### Finding the biaxial strain in the (001) plane that gives Co3Ni2IrRu2 (Pmmm) the wanted maximum atomic spin moment

This memo describes a search for the biaxial strain in the (001) plane at which Co3Ni2IrRu2 (Pmmm) has a maximum atomic spin moment of 1.576 μB, within 0.007 μB. Each run is a calculation with PBEsol in VASP. Only the settings -1.5, -0.75, 0, +0.75 and +1.5 % can be used for the calculations.

The search begins at 0 %. The result is 1.547 μB. The value is below the target. With only one run it is not yet clear which direction raises it, so the next run is at +0.75 %, which gives 1.577 μB. That is within the accepted range of the target, so the search finishes here.